**ZrTiSe4 (single layer): the share of Se replaced by Te at which a target mean nearest-neighbour distance is reached**

The question is at which share of Se replaced by Te the mean nearest-neighbour distance of ZrTiSe4 (single layer) reaches 2.7863 Å, within 0.0100 Å. It is answered by PBEsol calculations in the unnamed plane-wave code. Runs may be carried out at 0, 12.5, 50, 75 and 100 %, and at no other settings.

At 0 %, a value of 2.5738 Å is found in the first run. Too low a value was returned by the first run, made at an extreme setting. This left settings on a single side, of which 12.5 % was taken next. It gave 2.5852 Å. The search is continued in the same direction, to 50 %. This gives 2.6477 Å.

The last step went the right way but not far enough, so 100 % is tried next. It gives 2.7865 Å. The target of 2.7863 Å is met at 100 %, with 2.7865 Å. Four runs were needed. About 99.9 % is obtained by interpolation as the setting for exactly 2.7863 Å.